A target formation energy among crystals that contain germanium

I wanted to find which of 15 crystals that contain germanium has a formation energy of −0.4870 eV/atom, within 0.0400 eV/atom, calculating the formation energy for one candidate at a time with HSE06 in the unnamed code. I start from the volume per atom of the candidates, which earlier calculations have already determined. The values are listed below.

| candidate | structure | volume per atom (Å³) |
|---|---|---|
| CoGe2 | fluorite | 14.438 |
| Si3GeC4 | Cm | 10.662 |
| TaWMo2Si4Ge4 | Imm2 | 14.358 |
| Zn2Ge3 | C2/m | 17.909 |
| GeSn3 | I-42d | 25.138 |
| Si3GeSn2N8 | Cc | 12.603 |
| Si3Ge2SnN8 | Cc | 11.961 |
| Si3Ge3N8 | Cc | 11.376 |
| Si6GeSn5N16 | P1 | 12.928 |
| Al2Ge3 | Fmmm | 17.741 |
| BaGe5 | P6/mmm | 22.692 |
| Mg2Ge3 | C2/m | 19.386 |
| Cd2Ge3 | C2/m | 21.000 |
| BaGeO3 | cubic perovskite | 11.880 |
| CoPtSiGe | Pmc2_1 | 13.634 |

I guide the choice by a trend seen in earlier results for crystals that contain germanium: those with a larger volume per atom mostly have a higher formation energy.

I began with Si3Ge2SnN8, whose formation energy I calculated as −0.5275 eV/atom. To bring the value up, I picked Si3GeSn2N8, with a larger volume per atom (12.603 Å³), and got −0.4612 eV/atom. That matches the target of −0.4870 eV/atom within the tolerance, so this is the crystal I was after.